This section locates, by PBEsol calculations in VASP 6.6.1, the pressure for which the volume per atom of SmTi2AlN (P4/mmm) equals 15.846 Å³ within 0.030 Å³. Calculations are available only at 0, 1.5, 3 and 4.5 GPa.

A first run at 0 GPa returns 16.401 Å³. It is known that pressure lowers the volume per atom. As the result was too high, the search moved to 1.5 GPa and obtained 16.201 Å³.

From the last two runs, a linear estimate puts the target at about 4.2 GPa. The closest available setting is 4.5 GPa, which gives 15.838 Å³. The target of 15.846 Å³ is thus met within the tolerance, and the search stops here.